The question is which biaxial strain in the (0001) plane gives TiSe2 (CdI2 type) a Fermi velocity of 4.15 ×10⁵ m/s, within 0.03 ×10⁵ m/s. It was answered by calculations with LDA in Elk 10.4.9. Be aware that the structures were not relaxed with the same method. The relaxation was done earlier with PBE+D3(BJ). Calculations are available only at the following settings: -1.5, -0.75, 0, +0.75 and +1.5 %.

The search begins at 0 %, which gives 4.25 ×10⁵ m/s. Too high so far, and one point is not enough to choose a direction. The second run, at −0.75 %, gives 4.42 ×10⁵ m/s. A straight line through the last two runs reaches the target at about +0.44 %. The nearest available setting is +0.75 %, which gives 4.09 ×10⁵ m/s. The search ends without a match. Settings 0 % and +0.75 % sit next to each other and bracket the target of 4.15 ×10⁵ m/s, yet both miss it by more than the tolerance. Of the two, +0.75 % comes closest at 4.09 ×10⁵ m/s, and linear interpolation puts the target at roughly +0.47 %.